For LaYAl2O6 (R32), a density of 5.755 g/cm³ is wanted, with a tolerance of 0.009 g/cm³. The biaxial strain in the (0001) plane is changed from run to run, and the density is calculated each time with MACE-MPA-0 in MACE 0.3.16. Runs are restricted to a fixed set of settings, namely -1, -0.5, 0, +0.5 and +1 %.

At 0 %, the first run gives 5.799 g/cm³. So far the result is too high. It is known that stretching a crystal usually lowers its density. Accordingly, +0.5 % is tried next, and 5.756 g/cm³ is obtained. This is within the tolerance, so the search is complete.